The question for SiGe2 (I-4m2) is which biaxial strain in the (110) plane puts its in-plane stress at 2.398 GPa, allowing 0.300 GPa either way. We find out with Tersoff calculations in LAMMPS. Only the settings -2, -1, +1 and +2 % were available for the calculations.

Our first run is at -1 %, and it comes out at -1.580 GPa.

The value so far is too low. Since more stretching needs more tensile stress, the next setting should lie on the side that corrects this, so we try +2 %, which gives 2.887 GPa.

The runs at -1 % and +2 % lie on either side of the target, so we go to +1 % between them, which gives 1.491 GPa.

Between the neighbouring settings +1 % and +2 %, the result passes from one side of 2.398 GPa to the other, yet neither value is within the tolerance. We therefore keep +2 %, which gives 2.887 GPa. A straight line through the two results suggests that the target would be met at about +1.6 %.